Our target is a minimum direct gap of 0.504 eV for Cu7AgO4 (C2/m), with a tolerance of 0.005 eV. The setting we vary is the biaxial strain in the (001) plane, and each run uses PBEsol in Quantum ESPRESSO. The workflow can run calculations only at 0, +1.5, +3 and +4.5 %.

A first run at 0 % yields 0.572 eV. With the first result too high and the first setting already at the edge of the range, there is only one direction left to search. Running +3 % next gives 0.505 eV. That is close enough to 0.504 eV to fall within the tolerance, and the search stops after two runs.